We search 12 films with (001) faces that contain selenium for one with a surface energy of 0.41 J/m² to within 0.03 J/m². Candidates are calculated one after another using PBEsol in VASP.

Earlier calculations provide the mean nearest-neighbour distance for every candidate. These values are collected below.

| candidate | crystal structure | film | mean nearest-neighbour distance (Å) |
|---|---|---|---|
| TaSeN(001) | P2_1/c | 5.6 Å | 2.11 |
| Pb3Te2Se(001) | Immm | 13.4 Å | 3.01 |
| PdSbSe(001) | P2_13 | 6.3 Å | 2.56 |
| Ta4InTe4Se4(001) | F-43m | 5.5 Å | 2.61 |
| Pd4Se(001) | P-42_1c | 5.6 Å | 2.39 |
| RuSe2(001) | Pa-3 | 11.9 Å | 2.41 |
| Pb3SeS2(001) | Immm | 19.0 Å | 2.86 |
| Pb4TeSe2S(001) | C2/m | 14.2 Å | 2.85 |
| PdSe2(001) | Pa-3 | 12.5 Å | 2.46 |
| CaSe(001) | rock salt | 5.9 Å | 2.89 |
| Ni3Se4(001) | C2/m | 5.3 Å | 2.21 |
| InSe(001) | Pnnm | 8.3 Å | 2.65 |

For films with (001) faces that contain selenium, earlier results indicate that the surface energy is mostly lower when the mean nearest-neighbour distance is larger. The search makes use of this. Starting with Pb4TeSe2S(001), we obtain a surface energy of 0.48 J/m². This is too high, so a crystal with a larger mean nearest-neighbour distance comes next: CaSe(001), whose mean nearest-neighbour distance is 2.89 Å. It gives 0.42 J/m². This value agrees with the target of 0.41 J/m² within the tolerance, so this crystal is the one looked for.